To find the pressure that gives Sr2PtTeO6 (I4/m) a density of 7.389 g/cm³ within 0.010 g/cm³, I ran PET-MAD-S 1.6 calculations in UPET 0.3.1. The available settings for runs are 0, 2, 4 and 6 GPa, and no others.

Starting at 0 GPa gives 7.296 g/cm³. The value so far is too low. Since pressure raises the density, the next run was 2 GPa, which gave 7.390 g/cm³.

That is close enough to 7.389 g/cm³, so no further runs are needed. An interpolation between the runs places exactly 7.389 g/cm³ at about 1.98 GPa.